Target lattice parameter a for BaTiO3 (R3m): search over the pressure

The lattice parameter a of BaTiO3 (R3m) is to be brought to 5.477 Å, within 0.009 Å, by choice of the pressure. Runs at several settings are calculated with PET-OMAD-S in UPET. Only the settings 0, 4, 8 and 16 GPa can be used for the runs.

The search is started at 4 GPa, where 5.590 Å results. It is known that pressure usually shortens the lattice parameters. With the current value too high, the search was therefore moved to 8 GPa, which gave 5.543 Å. From a straight line through the last two results, the target is expected near 13.6 GPa. The run is made at 16 GPa and gives 5.474 Å. The result lies close enough to the target, and no further runs are needed. In total, three runs were made.